For Ge3SnTe4 (C2/m), the strain along [100] under uniaxial stress is changed until the volume per atom is 28.292 Å³, within 0.020 Å³. All runs are done with MACE-MPA-0 in MACE. Only the values -3.6, -2.4, -1.2 and 0 % can be sampled in the calculations.

A first run at 0 % yields 28.401 Å³. The value is too high at this point. We moved to -1.2 %, since stretching a crystal usually gives it more volume. The new value is 28.301 Å³. This is within the tolerance of the target. The search ends here.